## Worked example: tuning the band gap of BaSn2PbO6 (P4/mmm) through the strain along [110] under uniaxial stress

The task in this exercise is to find the strain along [110] under uniaxial stress that brings the band gap of BaSn2PbO6 (P4/mmm) to 2.05 eV, to within 0.01 eV, using r2SCAN+rVV10 as implemented in VASP. Calculations are available only at the following settings: -1.6, -0.8, 0, +0.8 and +1.6 %.

At 0 %, the first result is 2.01 eV. So far the value is below the target. A second point at +1.6 % gives 1.88 eV. From a linear estimate based on the last two results, the target lies near -0.49 %. At -0.8 %, the closest setting, the result is 2.05 eV. Since this result is within the tolerance of the target, no further run is needed.